The task is to find the shear strain between [110] and [001] for which the mean nearest-neighbour distance of Al2CoRu (P4/mmm) equals 2.42 Å, allowing 0.01 Å. Runs are done with PBEsol in VASP 6.6.1. We are restricted to 0, +2.25, +4.5 and +6.75 %. Any other setting cannot be run.

Starting at 0 % gives 2.51 Å. An end setting was used first and its value is too high. Only one side is left to search, and +2.25 % comes next, with 2.48 Å. Drawing a straight line through the last two points puts the target near +6.8 %. The closest setting on offer is +6.75 %. Result: 2.42 Å. That meets the target of 2.42 Å within tolerance. No further runs needed.